**Searching films that contain calcium for a given work function**

Among 12 films that contain calcium, we look for one with a work function within 0.080 eV of 3.988 eV. Calculations with PBE in VASP are run for one candidate at a time. For each candidate the mean nearest-neighbour distance is already known from earlier calculations:

| candidate | crystal structure | film | mean nearest-neighbour distance (Å) |
|---|---|---|---|
| Sr6CaY(111) | – | 14 Å, Y at the surface | 3.96 |
| Ca2LiMg(110) | Heusler | 11.2 Å | 3.32 |
| CaCo2As2(100) | I4/mmm | 4.0 Å | 2.33 |
| Ca2ZnSn(010) | Amm2 | 8.7 Å | 2.93 |
| BaCaSb4(010) | – | 9 Å, Ba at the surface | 3.05 |
| CaNi2As2(100) | I4/mmm | 6.2 Å | 2.45 |
| CaB6(110) | Pm-3m | 11.7 Å | 1.86 |
| CaAg(010) | Cmcm | 22.8 Å | 3.03 |
| CaGa2Sb2(11-20) | R-3m | 6.5 Å | 2.70 |
| CaZrCu2Sn2(11-20) | R3m | 9.0 Å | 2.69 |
| CaLiMg2(11-20) | – | 7 Å, Li at the surface | 3.26 |
| CaNi2Si2(100) | I4/mmm | 6.0 Å | 2.40 |

The choice is guided by earlier results for films that contain calcium, in which a larger mean nearest-neighbour distance mostly comes with a smaller work function. Our first choice is CaAg(010), and its work function is 2.701 eV. The value falls short of the target, which points to a crystal with a smaller mean nearest-neighbour distance. CaCo2As2(100) has 2.33 Å, and its calculation gives 4.609 eV. From a straight line through the two latest results, we expect the target near a mean nearest-neighbour distance of 2.56 Å. The nearest remaining candidate is CaNi2As2(100), with 2.45 Å, which gives 4.022 eV. No further crystals need to be checked, since this one is within the tolerance of the target.